We wanted to find the strain along [100] under uniaxial stress at which the volume per atom of GaAlN2 (Pmn2_1) came to 11.253 Å³, within 0.010 Å³, and answered this with PET-OMat-S calculations in UPET. The available settings were -2.4, -1.2, 0, +1.2 and +2.4 %, and no calculations were made between or beyond them.

The first run, at 0 %, gave 11.181 Å³. At this stage the value was too low. It is known that stretching a crystal usually gives it more volume. The search therefore continued with +1.2 %, and the result was 11.253 Å³. With the result inside the tolerance around the target of 11.253 Å³, the search finished after two runs.